At what strain along [001] under uniaxial stress does the effective hole mass of YAlGa2N4 (I-4) come to 1.82 mₑ within 0.01 mₑ? I determined this with optB88-vdW calculations in CP2K. The crystal structures were relaxed beforehand with r2SCAN, not with the method used here. The available runs cover -1.6, -0.8, 0, +0.8 and +1.6 % and nothing in between.

I start at 0 % and get 1.76 mₑ. That is too low, and one run does not tell me which way to go, so I try −1.6 % next. It gives 1.70 mₑ. By a linear estimate from the last two runs, the target lies near +1.60 %. I run the closest available setting, +1.6 %, and get 1.82 mₑ. That meets the target: at +1.6 % the value is 1.82 mₑ, reached after three runs.